At which strain along [100] under uniaxial stress does the transverse strain of ZrO2 (P4_2/nmc) come to 0.278 %, within 0.050 %? The question is addressed by calculations with PBEsol, carried out in VASP 6.6.1. Calculations are available only at -1.6, -0.8, +0.8 and +1.6 %, so the question can be answered only for these settings.

For the first run, at +1.6 %, the value obtained is -0.519 %.

As the result is too low and a crystal that is stretched in one direction usually shrinks across it, the search moves to -0.8 %. That run gives 0.273 %.

The result is close enough to the target value of 0.278 %, so the search ends after two runs.